The volume per atom of In3Cu5O4 (Cm) is to be brought to 16.0 Å³, within 0.1 Å³. The required pressure is found by runs with MACE-MPA-0, done in MACE 0.3.16. Runs are possible only at 0, 1.5, 3, 4.5 and 6 GPa.

The search is started at 0 GPa. The result is 16.4 Å³. 3 GPa is chosen next. The reason is that the current value is too high and pressure lowers the volume per atom. The run at 3 GPa gives 15.7 Å³. By a linear estimate, about 1.7 GPa is needed. This is rounded to 1.5 GPa. There, 16.0 Å³ is obtained. This is within the tolerance, and the search ends.